Finding the biaxial strain in the (001) plane that gives Al7GaAs8 (P-4m2) a chosen maximum zone-centre phonon frequency without LO shift

Which biaxial strain in the (001) plane yields a maximum zone-centre phonon frequency without LO shift of 370.6 cm⁻¹ (within 0.6 cm⁻¹) for Al7GaAs8 (P-4m2)? We answer with PBEsol calculations in the unnamed plane-wave code. The set of possible settings consists of 0, +1, +2 and +3 % and nothing in between.

The search begins at 0 %, which gives 377.7 cm⁻¹. The run at the extreme setting returns a value above the target. This leaves settings on one side only, and the next candidate there is +1 %. It yields 374.8 cm⁻¹. The last two runs, joined by a straight line, reach the target near +2.4 %. The run at +2 %, the nearest setting, returns 372.2 cm⁻¹. A straight line through the last two runs reaches the target at about +2.6 %. The nearest available setting, +3 %, gives 369.4 cm⁻¹. Neither +2 % nor +3 % gives a result within the tolerance, although the target 370.6 cm⁻¹ lies between them and no setting exists in between. The best available choice is +3 %, with 369.4 cm⁻¹. A linear estimate puts the target near +2.6 %.

Here are all the runs from the steps above, listed in the order in which they run.

| strain (%) | max. phonon at Γ, no LO shift (cm⁻¹) |
|---|---|
| 0 | 377.7 |
| 1 | 374.8 |
| 2 | 372.2 |
| 3 | 369.4 |